## Finding the share of N replaced by P that gives Si5GeN8 (Pm) a chosen mean nearest-neighbour distance

The task is to find the share of N replaced by P at which Si5GeN8 (Pm) has a mean nearest-neighbour distance of 2.248 Å. A result within 0.030 Å counts. We use PBE in VASP 6.6.1. Keep in mind that we cannot pick any setting we like. Runs exist for 0, 25, 50, 87.5 and 100 % and nothing else.

The first run is at 87.5 %. It gives 2.120 Å. That is too low. One run does not tell us which way to go. So we make a second run, at 50 %. It gives 1.904 Å.

That step made things worse. We switch to the other side and test 100 %. It returns 2.253 Å. That meets the tolerance. No further runs are needed.